### Choosing a crystal with a set density of states near the Fermi level from a group of crystals that contain lead

The question was which of 12 crystals that contain lead would reach a density of states near the Fermi level of 0.227 states/eV per atom, to within 0.020 states/eV per atom. To answer it, the density of states near the Fermi level was calculated for one candidate after another with LAK, using VASP. All crystals had first been relaxed with PBE, and these structures were then used for the calculations.

The known mean atomic mass of the candidates is listed in the next table.

| candidate | structure | mean atomic mass (u) |
|---|---|---|
| Si4Ge5Pb | R3m | 68.3 |
| Ge9Pb | Imm2 | 86.1 |
| SiPb3 | R3m | 162.4 |
| GaPb3 | Fm-3m | 172.8 |
| MgIrPb2O6 | Fm-3m | 72.7 |
| GePb3C2 | P3m1 | 119.7 |
| SrTiRuPbO6 | P4mm | 54.0 |
| GeSnPb2 | P3m1 | 151.4 |
| SnPbSbN | P3m1 | 115.4 |
| Mg3PbS4 | Pm-3m | 51.0 |
| GeSn4Pb3 | Pm | 146.1 |
| ZrPbSbN | P3m1 | 108.5 |

For crystals that contain lead, earlier results had shown that a higher mean atomic mass mostly went with a higher density of states near the Fermi level. The next candidate was chosen with this in mind.

For the first candidate, Mg3PbS4, the density of states near the Fermi level was 0.005 states/eV per atom. To bring the value up, a candidate with a higher mean atomic mass was needed. The choice was Ge9Pb, at 86.1 u, and its result was 0.033 states/eV per atom. Because the result was too low, the search turned to a higher mean atomic mass. GePb3C2, with a mean atomic mass of 119.7 u, gave 0.225 states/eV per atom. This crystal was therefore the one sought, found after three runs.